One candidate at a time, calculations with PET-MAD-S 1.6+D3(BJ) in UPET 0.3.1 determine the formation energy until one of 13 crystals that contain tungsten gives −0.402 eV/atom within 0.020 eV/atom.

Earlier calculations provide the mean nearest-neighbour distance of every candidate. The table shows these values.

| candidate | mean nearest-neighbour distance (Å) |
|---|---|
| W4Te3Se5 (P3m1) | 2.5835 |
| WSeS (R3m) | 2.4493 |
| W2TeSe3 (C2/m) | 2.5554 |
| W2MoSiGe5 (C2) | 2.5958 |
| WS2 (R3m) | 2.4078 |
| WSeS (P-3m1) | 2.4499 |
| WMoSe3S (Pm) | 2.4642 |
| W2Se3S (C2/m) | 2.4646 |
| W2TeSe3 (P-3m1) | 2.5653 |
| WSeS (Cm) | 2.4452 |
| W2TeS3 (P-6m2) | 2.4901 |
| WMoSe3S (Pmn2_1) | 2.4867 |
| WMo3S8 (Pmm2) | 2.4035 |

For crystals that contain tungsten, earlier results link a larger mean nearest-neighbour distance to a higher formation energy in most cases. The choice of the next candidate follows this trend.

1. WSeS (R3m) comes first and gives −0.817 eV/atom.
2. The value is too low, so W2TeSe3 (C2/m), with a larger mean nearest-neighbour distance of 2.5554 Å, comes next and gives −0.476 eV/atom.
3. A straight line through the last two results reaches the target at a mean nearest-neighbour distance near 2.5784 Å. Nearest among those left is W4Te3Se5 (2.5835 Å), with a result of −0.395 eV/atom.

With this match, the search concludes after three runs.